### Finding the biaxial strain in the (0001) plane that gives Si7Ge4SnC4 (P3m1) a chosen in-plane stress

The target is an in-plane stress of -2.63 GPa for Si7Ge4SnC4 (P3m1), within 0.30 GPa, and the variable to adjust is the biaxial strain in the (0001) plane. Each run was a calculation with PET-OMat-S in UPET. In practice, runs were possible at the following settings and no others: -1.6, -0.8, +0.8 and +1.6 %.

I started at +0.8 %, which gives 1.38 GPa. It is known that more stretching needs more tensile stress. As the result up to this point was too high, this pointed towards -0.8 %, which gave -1.33 GPa. A linear estimate from the last two runs puts the target at roughly -1.57 %, so the next run was at -1.6 %, the closest setting available. It gives -2.61 GPa. Since this is within the tolerance, the search stopped at this point, having taken three runs.

The runs are set out below in the order they were done.

```
strain (%)  in-plane stress (GPa)
0.8                          1.38
-0.8                        -1.33
-1.6                        -2.61
```